**Matching a target minimum optical phonon frequency among crystals with the half-Heusler structure that contain bismuth**

The target was a minimum optical phonon frequency of 93 cm⁻¹, within 3 cm⁻¹, among 14 crystals with the half-Heusler structure that contain bismuth. Each candidate was calculated separately with PET-OMAD-S in UPET 0.3.1. The mean atomic mass was already known for every candidate, as listed below.

<table>
<tr><th>candidate</th><th>mean atomic mass (u)</th></tr>
<tr><td>YPtBi</td><td>164.32</td></tr>
<tr><td>ScNiBi</td><td>104.21</td></tr>
<tr><td>YPdBi</td><td>134.77</td></tr>
<tr><td>ZrCoBi</td><td>119.71</td></tr>
<tr><td>MgNiBi</td><td>97.33</td></tr>
<tr><td>MgAgBi</td><td>113.72</td></tr>
<tr><td>YNiBi</td><td>118.86</td></tr>
<tr><td>InNiBi</td><td>127.50</td></tr>
<tr><td>InAuBi</td><td>173.59</td></tr>
<tr><td>MgCuBi</td><td>98.94</td></tr>
<tr><td>LiCdBi</td><td>109.44</td></tr>
<tr><td>CaAuBi</td><td>148.68</td></tr>
<tr><td>MgPdBi</td><td>113.23</td></tr>
<tr><td>NbFeBi</td><td>119.24</td></tr>
</table>

In earlier results for crystals with the half-Heusler structure that contain bismuth, those with a higher mean atomic mass had mostly shown a lower minimum optical phonon frequency. The candidates were selected on this basis. Calculation began with MgCuBi, whose minimum optical phonon frequency came out at 139 cm⁻¹. The value lay above the target. YPdBi, with a higher mean atomic mass of 134.77 u, was calculated next and gave 129 cm⁻¹. The result exceeded the target, and YPtBi, whose mean atomic mass was 164.32 u, was chosen for its higher mean atomic mass. It gave 113 cm⁻¹. This was too high, so a crystal with a higher mean atomic mass came next: InAuBi, with 173.59 u. It gave 92 cm⁻¹. The result matched the target of 93 cm⁻¹ within the tolerance, so this crystal was the one sought.